At which pressure does the density of Gd2MnAlO6 (R-3) come to 7.295 g/cm³, within 0.030 g/cm³? This was determined from PET-OMat-S calculations in UPET. Calculations can be carried out at 0, 4, 8 and 16 GPa only.

Starting at 8 GPa, the result is 7.643 g/cm³. The value so far is too high. Since pressure raises the density, the next run uses 4 GPa, which gives 7.486 g/cm³. A linear estimate from the last two runs puts the target at about -0.9 GPa. The closest setting available, 0 GPa, was used and gives 7.316 g/cm³. The target of 7.295 g/cm³ is thus met within tolerance, and the search stops here.